The aim here is to find at which strain along [010] under uniaxial stress the volume per atom of Nb12Al3In (Pmmm) comes to 18.113 Å³, within 0.010 Å³. I answer this with SevenNet-l3i5 calculations in SevenNet. Calculations can be carried out only at the following settings: -1.5, -0.75, 0, +0.75 and +1.5 %.

The initial calculation at 0 % resulted in 18.021 Å³.
It is known that stretching a crystal usually gives it more volume. As my value so far was too low, I moved to +1.5 %, where the calculation gave 18.114 Å³.
I consider the search complete at +1.5 %, where I obtain 18.114 Å³. In all, it required two runs.
Between the computed settings, 18.113 Å³ would be reached exactly at approximately +1.484 %.